The question for this entry: which of 10 crystals of space group R3 that contain oxygen has a density of 6.8 g/cm³, within 0.1 g/cm³? We calculate the density with r2SCAN in the unnamed code, one candidate at a time.

For every candidate we already know the mean atomic mass. It is listed below.

```
candidate,mean atomic mass (u)
HfZn2SiO6,43.33
LaAl2GaO6,35.86
LuSc2AlO6,38.79
MgZnGe2O6,33.09
TiZn2SnO6,39.33
LuAl2GaO6,39.47
Al3InO6,29.18
LiV2HO6,20.58
LiTiSnBiO6,47.85
Ti3Ag2P6TeO24,29.35
```

Earlier results for crystals of space group R3 that contain oxygen show that those with a higher mean atomic mass mostly have a higher density. We use this to guide the choice among the candidates.

First up is LiV2HO6, with a result of 4.0 g/cm³.

To bring the value up we choose a higher mean atomic mass: LuAl2GaO6 has 39.47 u and gives 6.6 g/cm³.

The result is below the target. We move to a higher mean atomic mass and pick HfZn2SiO6 (43.33 u), which gives 7.2 g/cm³.

This search ended without a match. Going by the results so far and the rule that guided the search, the crystal we want should have a mean atomic mass between 39.47 u and 43.33 u, but none of the candidates we have not yet tried falls in that range. The closest we came was LuAl2GaO6, at 6.6 g/cm³.